The question addressed here is the biaxial strain in the (001) plane needed for the minimum direct gap of SnPbO3 (Amm2) to reach 2.63 eV within 0.01 eV. It is answered by LDA calculations run in ABINIT 10.8.3. Calculations are available only at -3.6, -2.4, -1.2 and 0 %.

The initial run is made at -2.4 % and gives 2.81 eV. Since the result is too high and its dependence on the setting is not yet known, a second run follows at -1.2 %. It yields 2.73 eV. A straight line through the last two runs reaches the target at about +0.3 %. The nearest available setting is 0 %, which gives 2.63 eV. With this result inside the tolerance, the search is complete.